We wanted to find the thickness of a film with (100) faces at which CoRh (Pmmn) had a mean nearest-neighbour distance of 2.4385 Å, give or take 0.0020 Å. For that we ran LDA in VASP 6.6.1. Only the settings 5.2, 6.5, 7.8 and 9.1 Å are admissible for the calculations.

To begin with we ran at 7.8 Å, and the result was 2.4217 Å. That was too low, and from one run we could not tell which way to move, so we ran a second one at 6.5 Å. It gave 2.4187 Å.

Since the last step made things worse, we switched to the other side with a run at 9.1 Å and got 2.4397 Å. That fell inside the tolerance, and we were done after three runs.